# Which of the crystals of space group I4_1md has the wanted transverse speed of sound

Among 11 crystals of space group I4_1md, we look for a transverse speed of sound of 3.11 km/s, within 0.08 km/s. Calculations with PET-MAD-S 1.6 in UPET test the candidates one after another.

From earlier calculations, we already have the mean nearest-neighbour distance for each candidate:

| candidate | mean nearest-neighbour distance (Å) |
|---|---|
| NbP | 2.54 |
| NbS | 2.53 |
| B2TeS2 | 2.01 |
| In2TeS2 | 2.53 |
| TaSi | 2.58 |
| CaCuAs | 2.63 |
| WP | 2.45 |
| LuAgSeS | 2.71 |
| NbN | 2.22 |
| TaAs | 2.61 |
| NbAs | 2.62 |

A rule from earlier results applies to crystals of space group I4_1md. Those with a larger mean nearest-neighbour distance mostly have a lower transverse speed of sound. So the mean nearest-neighbour distance guides the choice. The search begins with NbP. It gives 3.90 km/s. Above target, so the search turns to a larger mean nearest-neighbour distance. LuAgSeS has 2.71 Å and gives 1.98 km/s. By a straight line through the last two points, the target needs a mean nearest-neighbour distance near 2.61 Å. TaAs is closest, at 2.61 Å, and gives 2.74 km/s. Linear estimate: mean nearest-neighbour distance near 2.56 Å. Of the remaining crystals, TaSi is closest (2.58 Å). The calculation gives 3.11 km/s. It meets the tolerance. This crystal is the answer, found after four runs.